## Finding a crystal with a chosen Debye temperature among crystals of three elements

The task is to find, among 13 crystals of three elements, a crystal whose Debye temperature is 120.51 K within 10.00 K. The calculations use PET-OMAD-S in UPET. They are done one candidate at a time. The mean nearest-neighbour distance of every candidate is known from earlier calculations. Here they are.

| candidate | mean nearest-neighbour distance (Å) |
|---|---|
| Cu3PS4 (P2_1) | 2.15 |
| TiWC (I-4m2) | 2.05 |
| CaCN2 (R-3m) | 1.54 |
| In5As4P (R3m) | 2.61 |
| PdPtSi2 (Pmc2_1) | 2.42 |
| In3SbAs2 (P3m1) | 2.67 |
| HgPbTe2 (R-3m) | 3.07 |
| ZnCdO2 (P3m1) | 2.04 |
| Al3As2P (Cc) | 2.40 |
| Sb4Te3Se3 (C2/m) | 2.88 |
| HfTaC2 (P4/mmm) | 2.25 |
| Ti3CN2 (Immm) | 2.11 |
| AlGa4P5 (I-4) | 2.36 |

We know something from earlier results. In crystals of three elements, the Debye temperature is mostly lower when the mean nearest-neighbour distance is larger. The search uses this.

1. The search begins with CaCN2, which gives 363.91 K.
2. Too high. The next choice is ZnCdO2, whose mean nearest-neighbour distance is larger, at 2.04 Å. Its result is 288.03 K.
3. The last result is too high. So the next candidate has a larger mean nearest-neighbour distance: AlGa4P5, at 2.36 Å. It gives 416.12 K.
4. AlGa4P5 did not behave as the rule of thumb predicts. Its result is further from the target. The mean nearest-neighbour distance is only part of the picture. We are above the target. We pick a crystal with a larger mean nearest-neighbour distance. That is Sb4Te3Se3, with 2.88 Å, and it gives 174.52 K.
5. Linear estimate from the last two results: mean nearest-neighbour distance about 3.00 Å. Closest remaining candidate HgPbTe2 (3.07 Å) gives 121.68 K.

This is the crystal we were looking for. Its result matches the target, 120.51 K.